The question was which biaxial strain in the (001) plane brings the strain normal to the plane of MgZnW2O8 (P2) to −1.383 %, give or take 0.100 %. I answered it with MACE-MPA-0 runs in MACE. The calculations can only be done at -2, -1, +1 and +2 %, so those are the values to pick from.

The starting point was −1 %, which gave 0.722 %. So far the value is too high. Since a crystal that is stretched in a plane usually gets thinner across it, the next setting should be +1 %. It gives −0.714 %. A straight line through the last two runs reaches the target at about +1.9 %. The nearest available setting is +2 %. It gave −1.397 %. This lies within the tolerance of the target. The search took three runs.